### The substitution energy of arsenic-doped crystals that contain tellurium: picking a crystal that meets a target

Let us find, among 11 arsenic-doped crystals that contain tellurium, one whose substitution energy is 0.90 eV within 0.03 eV. We calculate the candidates one by one with PET-OMat-S in UPET 0.3.1.

Earlier calculations give the change in volume per atom for each candidate, as listed here.

| candidate | crystal structure | defect | change in volume (%) |
|---|---|---|---|
| Pb2TeSe | P-1 | As-doped, cell of 32 atoms | -0.350 |
| Ga2TeSO | Imm2 | As-doped, cell of 30 atoms | -0.957 |
| ZnCd2Te2Se | P3m1 | As-doped, cell of 24 atoms | -0.050 |
| Cd5Te2SeS2 | R3m | As-doped, cell of 30 atoms | -1.468 |
| Ge4TeSe2S | R3m | As-doped, cell of 32 atoms | -0.914 |
| CdHg2Te3 | P3m1 | As-doped, cell of 24 atoms | -2.034 |
| Al4Te2SeS | Pm | As-doped, cell of 32 atoms | 1.262 |
| CdHgTeS | P-4m2 | As-doped, cell of 32 atoms | 0.576 |
| Zn2TeSe | R3m | As-doped, cell of 28 atoms | 0.071 |
| TaTeF2 | P4/mmm | As-doped, cell of 32 atoms | -1.040 |
| Sn3Te2Se | P-3m1 | As-doped, −0.75% biaxial strain in the (0001) plane, cell of 24 atoms | -0.987 |

For arsenic-doped crystals that contain tellurium, earlier results show the change in volume per atom and the substitution energy mostly rising together, so a larger change in volume per atom suggests a higher substitution energy. That guides our choice.

First up is As-doped Zn2TeSe, with a result of 1.30 eV. That's above the target. Next is As-doped Ga2TeSO, whose change in volume per atom is smaller at -0.957 %, and it gives 1.18 eV. Since the result exceeds the target, the next candidate has a smaller change in volume per atom. This is As-doped Cd5Te2SeS2 (-1.468 %), which gives 1.16 eV. Too high a result points to a smaller change in volume per atom, and As-doped CdHg2Te3, at -2.034 %, is calculated next, yielding 0.90 eV. This crystal fits the target, and the search is done.